The question here is at which pressure the lattice parameter c of AlCuI3Br (Cm) reaches 6.841 Å, within 0.009 Å. We answer it with calculations using LDA in CP2K 2026.2. Results can be looked up for the settings 0, 0.5, 1 and 1.5 GPa, but not for any intermediate setting.

Starting at 0 GPa, we obtain 6.920 Å.

At this point the result is too high. It is known that pressure usually shortens the lattice parameters. The search therefore continues with 0.5 GPa, and the value becomes 6.869 Å.

A straight line through the two latest points meets the target at roughly 0.77 GPa, so the next run is at the nearest available setting, 1 GPa. It yields 6.825 Å.

For the settings available, 6.841 Å cannot be hit. It lies between the results of the neighbouring settings 0.5 GPa and 1 GPa, and neither is within the tolerance. The nearest result is 6.825 Å, from 1 GPa. Drawing a straight line between the two gives about 0.82 GPa for the target.